Wanted is the biaxial strain in the (001) plane at which the volume per atom of Cu3Rh (Cmmm) comes to 12.13 Å³, give or take 0.02 Å³. The answer comes from calculations with PBEsol in VASP 6.6.1. Results can be obtained at -1.5, -0.75, 0, +0.75 and +1.5 % only.

The first run, at 0 %, gives 12.04 Å³. So far the value is too low. It is known that stretching a crystal usually gives it more volume. This points to +1.5 % as the next setting. The result is 12.24 Å³. A straight line through the last two runs reaches the target near +0.68 %. The nearest available setting is +0.75 %, which gives 12.14 Å³. This is within the tolerance. The search ends.